The band gap of TiSi3O8 (P3m1) is to be brought to 3.931 eV, within 0.030 eV, by choosing the biaxial strain in the (10-10) plane. PBEsol calculations in Quantum ESPRESSO 7.5 are used. Calculations are available only at 0, +1.5, +3 and +4.5 %.

The first run, at 0 %, gives 4.294 eV. A result that is too high at an extreme setting leaves settings on one side only. The search therefore continued with +3 %. This run gave 3.951 eV. The result lies within the tolerance. No further runs were needed.